### Selection of single layers by ionisation energy

The search seeks, among 10 single layers, one with an ionisation energy of 5.12 eV to within 0.06 eV, calculating each candidate in turn with LDA in GPAW. Structures had previously been relaxed with r2SCAN+rVV10.

From earlier calculations, the candidates have the following band gaps.

| candidate | band gap (eV) |
|---|---|
| CdI2 | 2.492 |
| ZrI2 | 0.393 |
| AlGa2N3 | 2.689 |
| GeSnSb4Te8 | 0.543 |
| MgSnP2S6 | 1.848 |
| PdS2 | 1.100 |
| SnO | 2.523 |
| PbBr2 | 2.575 |
| PtSnSe4 | 0.798 |
| Sb4Te3Se3 | 0.301 |

For single layers, earlier results indicate that the ionisation energy mostly rises with the band gap: a larger band gap usually means a higher ionisation energy. This informs the selection.

The first calculation, of PdS2, yields 5.78 eV. The value is too high. Sb4Te3Se3 is calculated next, because its band gap of 0.301 eV is smaller. The result is 5.09 eV. This crystal meets the criterion, and the search concludes after two runs.